Finding the biaxial strain in the (0001) plane that gives Ti2GeC (P6_3/mmc) a set c-axis phonon-limited resistivity at 300 K

Goal: a c-axis phonon-limited resistivity at 300 K of 23.78 μΩ cm ± 0.40 μΩ cm for Ti2GeC (P6_3/mmc), by varying the biaxial strain in the (0001) plane. Calculations: PBEsol, the unnamed code. The search is restricted to the settings 0, +1, +2 and +3 %.

The run at +3 % comes out at 24.86 μΩ cm. Since the first run, at an end setting, already gave a value that is too high, only one side is left. Next: +1 %, giving 21.17 μΩ cm. A linear estimate puts the target at about +2.4 %, so +2 % is next and gives 23.09 μΩ cm. The target 23.78 μΩ cm lies between the results for +2 % and +3 %, but neither is within the tolerance. Closest is +2 %, with 23.09 μΩ cm. A straight line between the two reaches the target at about +2.4 %.